At which pressure does the minimum direct gap of Sc3GaN4 (Pmm2) reach 1.403 eV, within 0.010 eV? I answer this with PBE calculations in VASP 6.6.1. Runs are available at 0, 2, 4 and 8 GPa and at no other settings.

My first run is at 8 GPa. It gives 1.506 eV. My first run used the setting at one end of the range, and its result came out too high. That leaves only settings on one side, so I ran 4 GPa next, which gives 1.401 eV. That is within the tolerance, so the search ends here. Exactly 1.403 eV would lie at roughly 4.08 GPa, interpolating between runs.